**Share of S replaced by N required for a given lattice parameter c of Cu3SbS4 (I-42m)**

Target: a lattice parameter c of 10.4467 Å for Cu3SbS4 (I-42m), within 0.0200 Å. Variable: share of S replaced by N. Method: PBEsol in the unnamed code. Runs are possible only at the following settings: 0, 6.25, 12.5 and 25 %.

At 6.25 %, the first calculation yields 10.5468 Å. The value is too high. With a single run the direction is unknown, so a second run follows at 0 %, giving 10.6354 Å. A straight line through the two latest results gives about 13.3 %. The nearest setting that can be used is 12.5 %. It gives 10.4605 Å. The run at 12.5 % gives 10.4605 Å, which meets the target of 10.4467 Å. The search is complete after three runs.